# Crystals of space group F-43m: a search by electronic permittivity

Which of 13 crystals of space group F-43m has an electronic permittivity of 4.673, within 0.100? I calculate the electronic permittivity with PBE in Quantum ESPRESSO 7.5, one candidate at a time. I took crystal structures that had already been relaxed with PBEsol.

Here is the band gap of each candidate, as known from previous calculations.

```
candidate   band gap (eV)
Mg4SiGeO8            4.01
CsKAgSbCl6           1.20
SnSiO4               3.00
TiSiO4               4.14
Be4TeO7              1.48
RbKPtCl6             1.80
Mg4TiSiO8            4.70
Mg4SiPbO8            1.80
HfSiO4               4.76
BaCaZrHfO6           3.52
ZrSiO4               4.91
ZrSi4GeN8            2.92
RbKAlAgF6            3.13
```

For crystals of space group F-43m, a larger band gap has mostly gone with a lower electronic permittivity in earlier results, and this guides my choice. For ZrSiO4, the first candidate, I get an electronic permittivity of 2.309. I need a higher value, so I go to a crystal with a smaller band gap. For ZrSi4GeN8, with 2.92 eV, I get 6.554. I draw a straight line through the last two points and read off a band gap of about 3.80 eV. Among those left, Mg4SiGeO8 (4.01 eV) is nearest, and I get 3.217. The last two results, joined by a straight line, point to a band gap of about 3.53 eV. I pick BaCaZrHfO6, the nearest remaining candidate with 3.52 eV, which gives 4.609. This is the crystal I was after, which ends the search.